Finding the biaxial strain in the (001) plane that gives Mg5Cd2O7 (I4/mmm) a desired volume per atom

Here the question is at which biaxial strain in the (001) plane the volume per atom of Mg5Cd2O7 (I4/mmm) comes to 10.89 Å³ (within 0.04 Å³). Calculations with PBE in VASP provide the answer. Runs are available at -3, -1.5, 0, +1.5 and +3 % and at no other settings.

Beginning at 0 %, we find 11.05 Å³. The value so far is too high. Since stretching a crystal usually gives it more volume, the next run moved to -3 %, which gave 10.70 Å³. Following a straight line through the two most recent runs, we expect the target around -1.4 %. At -1.5 %, the nearest available setting, we obtain 10.87 Å³. This is within the tolerance of the target value, so the search ends here after three runs.

The following table brings together each of these runs in the order they were made.

| strain (%) | volume per atom (Å³) |
|---|---|
| 0 | 11.05 |
| -3 | 10.70 |
| -1.5 | 10.87 |